The search covers 13 films that contain chlorine and seeks an electron affinity of 1.2 eV, within 0.1 eV. The electron affinity of each candidate is calculated separately with PBE in SIESTA 5.4.2. The following table reports the mean nearest-neighbour distance of each candidate from earlier calculations.

```
candidate          crystal structure                    film  mean nearest-neighbour distance (Å)
Na2MnCl4(010)                   Pbam                   6.0 Å                                2.571
BaCl2(010)                      Pnma                   9.4 Å                                3.064
InAgCl2(001)                       –  9 Å, Ag at the surface                                2.690
Na5Br4Cl(100)                 I4/mmm                   8.4 Å                                2.865
Na2BrCl(11-20)                  R-3m                  10.4 Å                                2.823
Li3Al3Cl2F10(110)                  –  9 Å, Cl at the surface                                1.796
Cd2PCl(11-20)                   P3m1                   6.4 Å                                2.527
InCl(001)                          –  9 Å, In at the surface                                2.871
CsNaCl2(11-20)                  R-3m                   8.9 Å                                2.881
SrCl2(110)                  fluorite                  17.1 Å                                3.000
KClO3(100)                      Pnma                   6.9 Å                                1.804
InAuCl2(001)                       –  9 Å, Au at the surface                                2.471
CsCl(001)                  rock salt                  14.2 Å                                3.483
```

Within films that contain chlorine, earlier results link a larger mean nearest-neighbour distance to a smaller value of electron affinity in most cases. The candidates are chosen accordingly. The calculation for InCl(001), taken first, yields 3.2 eV. This result is too high, so the next candidate has a larger mean nearest-neighbour distance: CsCl(001), with 3.483 Å. It gives 0.7 eV. Too low a value calls for a smaller mean nearest-neighbour distance, so BaCl2(010) (3.064 Å) follows. It gives 1.0 eV. The result lies below the target. The search therefore moves to SrCl2(110), whose mean nearest-neighbour distance is smaller at 3.000 Å, and obtains 1.1 eV. This is the crystal that was looked for, and the search ends.